We sought which of 9 crystals of four elements has a Young's modulus of 37.8 GPa, within 6.0 GPa, calculating the Young's modulus one candidate at a time with SevenNet-0 in SevenNet. The mean nearest-neighbour distance of each candidate is known from earlier calculations and is listed in the following table.

| candidate | mean nearest-neighbour distance (Å) |
|---|---|
| NaSn2HO5 (Cm) | 1.8436 |
| Fe2Ni2PdPt3 (Pmm2) | 2.5883 |
| BaCaRu2O6 (P4/mmm) | 2.1432 |
| Sc2Al2SiO8 (C2/m) | 1.8671 |
| CoCuW8Si2 (P422) | 2.5097 |
| MnBiS2Cl (C2/m) | 2.5899 |
| CaCuAuSn2 (P1) | 2.7796 |
| NaLiZn3Te4 (P-43m) | 2.7266 |
| Mo4BP2C (P-3m1) | 2.2597 |

Earlier results for crystals of four elements show that those with a larger mean nearest-neighbour distance mostly have a lower Young's modulus. This guides the choice among the candidates.

We began with BaCaRu2O6, whose Young's modulus comes out as 122.3 GPa.

With the result above the target, we turned to Fe2Ni2PdPt3, whose mean nearest-neighbour distance of 2.5883 Å is larger, and found 158.0 GPa.

The value for Fe2Ni2PdPt3 departs further from the target, against the expected trend, so the mean nearest-neighbour distance is evidently not the only factor. Being too high, this led us to a candidate with a larger mean nearest-neighbour distance, namely CaCuAuSn2 (2.7796 Å), for which the calculation gives 25.9 GPa.

On a linear estimate, the target should be met at a mean nearest-neighbour distance near 2.7624 Å. NaLiZn3Te4, with a mean nearest-neighbour distance of 2.7266 Å, is the nearest of the remaining crystals and gives 33.7 GPa.

The search therefore ends with this crystal, which is the one that was sought.